### Band gap screening of crystals of space group Cm

We search 10 crystals of space group Cm for a band gap of 1.1 eV within 0.1 eV, running r2SCAN in GPAW 26.7.0 on one candidate after another. These calculations use structures previously relaxed with PBE.

The following table gives the mean atomic mass of every candidate.

```
candidate      mean atomic mass (u)
GaIn5N6                          61
Al8Sb3As5                        60
Ga3In3SbAs5                      87
MnZnCd2Te4                      107
AlGa4Sb2As3                      77
Sr2Ca2LiGaAs4                    63
Al2GaP3                          36
AlGa7As8                         70
SiGeN2O                          29
InAlN2                           42
```

Earlier results show a trend within crystals of space group Cm. A higher mean atomic mass mostly comes with a smaller band gap, which points to the next candidate.

1. We start with Al2GaP3, which gives 2.0 eV.
2. Too high. The next choice is Al8Sb3As5, with a higher mean atomic mass of 60 u, and it returns 1.1 eV.

That value meets the target, which identifies this crystal and ends the search.